At which biaxial strain in the (010) plane does the strain normal to the plane of In3Pd5 (Pbam) come to 0.44 %, within 0.10 %? I used PET-OMat-S calculations in UPET to find out. Only the settings -1, -0.5, +0.5 and +1 % are open to calculation here.

At +0.5 %, the first run gives -0.47 %. The current value is too low. From physics, a crystal that is stretched in a plane usually gets thinner across it. The next setting is therefore -0.5 %, and there the value is 0.49 %. This meets the target: at -0.5 % the result is 0.49 %, after two runs in all. Between the runs, an interpolation puts exactly 0.44 % at about -0.448 %.